Among 11 crystals of space group P3m1, we seek a crystal whose mean nearest-neighbour distance equals 1.60 Å to within 0.03 Å. Candidates are calculated one after the other with PBE, using the unnamed plane-wave code.

For all candidates the mean atomic mass is available in advance. It is listed below.

```json
[
  {"candidate": "In3AsN2", "mean atomic mass (u)": 75},
  {"candidate": "HgPbTeSe", "mean atomic mass (u)": 154},
  {"candidate": "ScAlP2", "mean atomic mass (u)": 33},
  {"candidate": "InB3N4", "mean atomic mass (u)": 25},
  {"candidate": "MgCdTe2", "mean atomic mass (u)": 98},
  {"candidate": "NbMoN2", "mean atomic mass (u)": 54},
  {"candidate": "Al7Co4Ag3", "mean atomic mass (u)": 53},
  {"candidate": "Cd2TeS", "mean atomic mass (u)": 96},
  {"candidate": "HfTa2Si3C6", "mean atomic mass (u)": 58},
  {"candidate": "MgZnO2", "mean atomic mass (u)": 30},
  {"candidate": "CoPdRuSi6", "mean atomic mass (u)": 48}
]
```

The selection relies on a trend found earlier for crystals of space group P3m1: a higher mean atomic mass mostly accompanies a larger mean nearest-neighbour distance.

The first calculation, for MgZnO2, yields a mean nearest-neighbour distance of 2.00 Å. The value lies above the target. Choosing a lower mean atomic mass, the next candidate is InB3N4 at 25 u, giving 1.61 Å. Since this crystal matches the target of 1.60 Å, the search concludes with it.